**Finding the biaxial strain in the (110) plane that gives TiH2 (I4/mmm) a chosen minimum optical phonon frequency**

At which biaxial strain in the (110) plane does the minimum optical phonon frequency of TiH2 (I4/mmm) come to 1060.5 cm⁻¹, within 2.0 cm⁻¹? We determine this with PET-OMat-S in UPET. Only the settings -1, -0.5, 0, +0.5 and +1 % are open to calculation.

We start at 0 % and obtain 1065.1 cm⁻¹.

The value is too high. With only one run we cannot tell the direction, so we try +1 % as well and obtain 1045.3 cm⁻¹.

Since the results at 0 % and +1 % bracket the target, the next run is at +0.5 %, between the two. It gives 1053.3 cm⁻¹.

The search ends without a match. Between 0 % and +0.5 % the results pass 1060.5 cm⁻¹, but neither is close enough. The best of them is 0 %, which gives 1065.1 cm⁻¹. Interpolating linearly between the two results gives roughly +0.19 % for the target.